Solution: choosing the biaxial strain in the (100) plane that gives BeO (P4_2/mnm) its wanted density

Problem: at which biaxial strain in the (100) plane does the density of BeO (P4_2/mnm) reach 2.862 g/cm³, within 0.008 g/cm³? Calculations with PET-MAD-S 1.6+D3(BJ) in UPET answer this. Runs can be done only at 0, +1, +2 and +3 %.

To begin, 0 % is tried, giving 2.961 g/cm³.

Next step: +2 %, chosen because the value is too high and stretching a crystal usually lowers its density. This run gives 2.884 g/cm³.

Drawing a straight line through the last two results puts the target at about +2.6 %, so +3 % is run next and gives 2.846 g/cm³.

Between the neighbouring settings +2 % and +3 % the result passes the target of 2.862 g/cm³, yet both miss the tolerance. So the search ends without a match. +3 % comes closest with 2.846 g/cm³, and a straight line between the two points gives about +2.6 % for the target.